Using PBEsol in SIESTA, we search for the share of Si replaced by Ge at which the lattice parameter c of W2MoSi6 (C222) equals 6.61 Å, give or take 0.01 Å. Since calculations could be done at 0, 16.7, 50, 83.3 and 100 % only, the question must be answered among these values.

The first run, at 100 %, gives 6.78 Å. The first run used a setting at the end of the available range, and its result was too high. Only settings on one side therefore remain, and the next to try is 83.3 %, which gives 6.75 Å. Drawing a straight line through the last two results, we expect the target near 5 %. We therefore run at 0 %, the closest available setting, and obtain 6.61 Å. The result is therefore acceptable and no further runs are needed.